## Finding the biaxial strain in the (110) plane that gives RbCl (CsCl type) a chosen minimum direct gap

This example asks at which biaxial strain in the (110) plane the minimum direct gap of RbCl (CsCl type) equals 5.09 eV, to within 0.01 eV. We answer it by calculations in VASP 6.6.1 with PBEsol. Calculations are available only at the following settings: -2.4, -1.2, 0, +1.2 and +2.4 %.

The search begins at +1.2 %, where the result is 4.94 eV. This is too low, and a single run does not show which way to go. So a second run is made at 0 %. It gives 5.03 eV.

From a straight line through the two most recent results, the target lies at about −0.8 %. So the next run is at −1.2 %, the nearest available setting. It gives 5.06 eV. A straight line through the last two runs reaches the target at about −2.4 %. The nearest available setting is −2.4 %, which gives 5.09 eV. With this, the target of 5.09 eV is met within the tolerance, and the search is complete.

The following table gathers every run from this section, in the order in which it was performed.

| strain (%) | minimum direct gap (eV) |
|---|---|
| 1.2 | 4.94 |
| 0 | 5.03 |
| −1.2 | 5.06 |
| −2.4 | 5.09 |